The task is to find, among 10 films with (010) faces that contain sulfur, one whose ionisation energy is 4.938 eV within 0.070 eV. Candidates are calculated one by one with PBE, using GPAW. The table that follows lists the mean nearest-neighbour distance of each candidate, taken from earlier calculations.

| candidate | crystal structure | film | mean nearest-neighbour distance (Å) |
|---|---|---|---|
| Cs2Rb2Se3S3(010) | Cm | 8.0 Å | 2.71 |
| AlAgSeS(010) | Cc | 8.3 Å | 2.37 |
| Ge5Te4S(010) | Cm | 6.2 Å | 2.61 |
| Cd4SeS3(010) | Cm | 10.6 Å | 2.53 |
| ZrTiS4(010) | P2_1/m | 5.6 Å | 2.35 |
| BaSeS(010) | Cc | 4.9 Å | 2.52 |
| ZrHfSO3(010) | – | 10 Å, S at the surface | 2.18 |
| Ge5Te3SeS(010) | Cm | 6.2 Å | 2.57 |
| Au2S3(010) | Fdd2 | 10.8 Å | 2.35 |
| Pb3TeSeS(010) | Imm2 | 6.3 Å | 2.84 |

In the search that follows, one guide is the trend seen earlier for films with (010) faces that contain sulfur: where the mean nearest-neighbour distance is larger, the ionisation energy is mostly lower.

A first calculation, for Cd4SeS3(010), yields an ionisation energy of 5.963 eV. Being too high, the value points to a larger mean nearest-neighbour distance. Accordingly, Pb3TeSeS(010) (2.84 Å) is calculated next, giving 4.478 eV. A linear estimate from the two latest results places the target near a mean nearest-neighbour distance of 2.74 Å. Among the remaining candidates, Cs2Rb2Se3S3(010) (2.71 Å) is closest, and its result is 4.326 eV. With Cs2Rb2Se3S3(010), the result departs from the target rather than approaching it. This shows that the mean nearest-neighbour distance is not all that matters, and the search continues. With the last value too low, Ge5Te3SeS(010) is taken next, as its mean nearest-neighbour distance (2.57 Å) is smaller. The calculation yields 4.976 eV. Since this falls within the tolerance, the search is complete and this crystal is the answer.